Using the unnamed code with r2SCAN+D4, the electron affinity is calculated for candidates from 9 films that contain nitrogen, one at a time, until one reaches 3.616 eV within 0.100 eV.

Earlier calculations give the following values of band gap for the candidates.

```
candidate	crystal structure	film	band gap (eV)
Al2BN3(100)	Cmc2_1	13.4 Å	3.3
Ga2PN(11-20)	P3m1	3.5 Å	2.6
CsCN(010)	Amm2	14.4 Å	4.8
Zn2GaNO2(100)	Cmc2_1	14.4 Å	1.8
Si3N4(0001)	P6_3/m	5.8 Å	2.8
Sr2NF(001)	Fd-3m	7.9 Å	1.1
Ga5AsP3N(100)	Imm2	7.5 Å	0.8
AlN(11-20)	wurtzite	9.4 Å	3.6
In3P2N(11-20)	P3m1	3.9 Å	1.9
```

In earlier work on films that contain nitrogen, those with a larger band gap were mostly found to have a smaller electron affinity. Candidates are picked with this in mind.

The first candidate is CsCN(010), whose electron affinity comes out at 1.210 eV.

The result lies below the target. The next choice, Ga2PN(11-20), has a smaller band gap of 2.6 eV and gives 3.090 eV.

Linear estimate from the last two results: band gap about 2.0 eV. Closest remaining candidate: In3P2N(11-20), at 1.9 eV. Result: 3.714 eV.

This is the crystal that was sought, and the search ends here.